Finding the strain along [111] under uniaxial stress that gives Zr6ZnNi (Pm-3) a chosen volume per atom

The task is to find the strain along [111] under uniaxial stress at which Zr6ZnNi (Pm-3) has a volume per atom of 20.089 Å³, to within 0.010 Å³. The calculations use PET-MAD-S 1.6 in UPET. Only the following settings are available for runs: -1.6, -0.8, 0, +0.8 and +1.6 %.

At 0 %, the starting point, the result is 20.191 Å³. Because stretching a crystal usually gives it more volume, a result that is too high points toward -0.8 %. Running at -0.8 %, we obtain 20.143 Å³.

From a straight line through the last two points we estimate -1.70 %. The closest setting available is -1.6 %, giving 20.096 Å³. The value falls within the tolerance, so no further runs are needed. In all, the search took three runs.